The biaxial strain in the (0001) plane that gives NbNiS4 (P-6m2) a chosen volume per atom

This entry records a search for the biaxial strain in the (0001) plane at which NbNiS4 (P-6m2) attains a volume per atom of 18.43 Å³ to within 0.06 Å³, using PBE+D3(BJ) in VASP 6.6.1. For this question the available runs cover -1.2, 0, +1.2 and +2.4 % only.

The opening run is made at 0 % and comes out at 17.61 Å³. So far the result is too low. It is known that stretching a crystal usually gives it more volume, so +2.4 % is the natural next step, and it gives 18.39 Å³. The result lies within the allowed deviation from the target, so the search ends after two runs.